Search of crystals that contain copper for a given lattice thermal conductivity at 300 K

Goal: among 12 crystals that contain copper, find one with a lattice thermal conductivity at 300 K of 22 W/(m K), within 1 W/(m K). Lattice thermal conductivity at 300 K is calculated one candidate at a time with PET-OMat-S+D3(BJ) in UPET. Mean atomic mass is already known for all candidates:

```
candidate,structure,mean atomic mass (u)
CuSbS2,Pnma,62.4
CuInS2,P-4m2,60.6
AlCuO2,R-3m,30.6
CuPN2,I-42d,30.6
CuInS2,P3m1,60.6
ZnCu2GeTe4,I-42m,96.9
BaCu2S2,I4/mmm,65.7
CuInS2,I-42d,60.6
GaCuO2,R-3m,41.3
CdCu2GeTe4,I-42m,102.8
ScCuS2,P3m1,43.2
MgCu2GeTe4,I-42m,91.8
```

Among crystals that contain copper, earlier results link a higher mean atomic mass to a lower lattice thermal conductivity at 300 K in most cases. The search uses this to pick the next candidate.

Starting point CuInS2 (P3m1), result 5 W/(m K). This lies below the target. A crystal with a lower mean atomic mass is tried next: AlCuO2, at 30.6 u. The result is 56 W/(m K). Line through the last two results: mean atomic mass ≈ 50.6 u. Nearest candidate left is ScCuS2 at 43.2 u. It gives 5 W/(m K). From a linear estimate, the target lies at a mean atomic mass of about 39.0 u. GaCuO2 has 41.3 u and yields 22 W/(m K). This crystal is the one the search was looking for.